Target: a minimum direct gap of 3.30 eV ± 0.08 eV, among 14 crystals that contain sulfur. Each minimum direct gap is calculated individually with LDA in SIESTA 5.4.2. The geometries used here were relaxed with HSE06 in a separate step. The candidates and their known mean atomic masses are listed here.

```json
[
  {"candidate": "ZnHgS2 (R3m)", "mean atomic mass (u)": 82.5},
  {"candidate": "ZnS (P3m1)", "mean atomic mass (u)": 48.7},
  {"candidate": "Zn2Cd2SeS3 (R3m)", "mean atomic mass (u)": 66.3},
  {"candidate": "ZnGa2CdCu2S6 (P1)", "mean atomic mass (u)": 53.1},
  {"candidate": "SrCu2SiS4 (I-42m)", "mean atomic mass (u)": 46.4},
  {"candidate": "AgGaS2 (P3m1)", "mean atomic mass (u)": 60.4},
  {"candidate": "GaCuS2 (I-42d)", "mean atomic mass (u)": 49.3},
  {"candidate": "MgS (P3m1)", "mean atomic mass (u)": 28.2},
  {"candidate": "GaCd2CuS4 (I-42m)", "mean atomic mass (u)": 60.8},
  {"candidate": "CuCSN (P6_3mc)", "mean atomic mass (u)": 30.4},
  {"candidate": "Ag2GeS3 (Cmc2_1)", "mean atomic mass (u)": 64.1},
  {"candidate": "K2S3 (Cmc2_1)", "mean atomic mass (u)": 34.9},
  {"candidate": "ZnCdCu4Sn2S8 (C2)", "mean atomic mass (u)": 57.9},
  {"candidate": "CdS (P3m1)", "mean atomic mass (u)": 72.2}
]
```

Among crystals that contain sulfur, a higher mean atomic mass has mostly gone with a smaller minimum direct gap in earlier results. The search uses this to pick candidates. Starting with K2S3, we obtain a minimum direct gap of 1.29 eV. Since the value is too low, we choose MgS, whose mean atomic mass is lower at 28.2 u. The result is 3.31 eV. This crystal matches the target of 3.30 eV, and the search ends after two runs.